This section searches 15 crystals that contain boron for a maximum zone-centre phonon frequency without LO shift of 767 cm⁻¹, with a tolerance of 30 cm⁻¹. The maximum zone-centre phonon frequency without LO shift of each candidate is computed in turn with CP2K at the LDA level.

The following table gives the volume per atom of every candidate. These values come from earlier calculations.

| candidate | structure | volume per atom (Å³) |
|---|---|---|
| ScBSb2 | Pmma | 20.8 |
| GaB2P3 | Imm2 | 13.7 |
| AlB2AsP2 | I-4m2 | 14.6 |
| YB6 | Pm-3m | 9.4 |
| B3SbO6 | C2 | 10.6 |
| In4BAsP4 | Imm2 | 22.3 |
| BSbAs2 | P-3m1 | 18.6 |
| CrBO3 | R-3c | 8.3 |
| BN | Fmm2 | 8.8 |
| GaBN2 | R3m | 8.4 |
| BSbP2 | P-3m1 | 16.9 |
| ScBSe3 | I-4m2 | 19.4 |
| InB3P4 | P-43m | 14.4 |
| BAs | P6_3/mmc | 17.6 |
| AlB2N3 | P6_3/mcm | 10.6 |

Among crystals that contain boron, a larger volume per atom has mostly gone together with a lower maximum zone-centre phonon frequency without LO shift in earlier results, and the choice was made accordingly. The first calculation is for AlB2AsP2 and gives 707 cm⁻¹. The value is below the target, and GaB2P3, with a smaller volume per atom of 13.7 Å³, is tried next. It gives 754 cm⁻¹. This is the crystal being searched for, and the search ends after two runs.